At what share of Ga replaced by Al does the mean nearest-neighbour distance of Ga3BP3N (Amm2) reach 1.9776 Å, within 0.0020 Å? We answer this with MACE-MPA-0 calculations in MACE. Runs are limited to 0, 33.3, 66.7 and 100 %, and no intermediate settings are available.

Starting at 66.7 %, we obtain 1.9870 Å. As the result is too high and the direction of change is not yet known, a second calculation follows at 0 %. It yields 2.0089 Å. From the last two runs, a linear estimate puts the target at roughly 95 %. The run at 100 %, the nearest available setting, gives 1.9776 Å. With this, the target of 1.9776 Å is met within the tolerance, and the search stops here.